Finding the biaxial strain in the (001) plane that gives YSc4InN6 (C2/m) a chosen mean nearest-neighbour distance

At which biaxial strain in the (001) plane does the mean nearest-neighbour distance of YSc4InN6 (C2/m) reach 2.2655 Å, to within 0.0010 Å? We answer this with SevenNet-0 calculations in SevenNet 0.13.0. The set of possible settings is limited to 0, +0.8, +1.6 and +2.4 %.

The first run, at 0 %, gives 2.2544 Å. The value so far is too low. Since stretching a crystal usually moves its atoms apart, the next run uses +0.8 %, which gives 2.2614 Å. From the last two runs, a linear estimate places the target at about +1.27 %. At +1.6 %, the nearest available setting, we obtain 2.2684 Å. The search stops without a setting that hits 2.2655 Å within the tolerance. The results for the neighbouring settings +0.8 % and +1.6 % bracket the target, and +1.6 % is the closer of the two, at 2.2684 Å. A linear estimate places the target at roughly +1.27 %.

The following table gives each of these runs in turn, from first to last.

```
strain (%)  mean nearest-neighbour distance (Å)
0                                        2.2544
0.8                                      2.2614
1.6                                      2.2684
```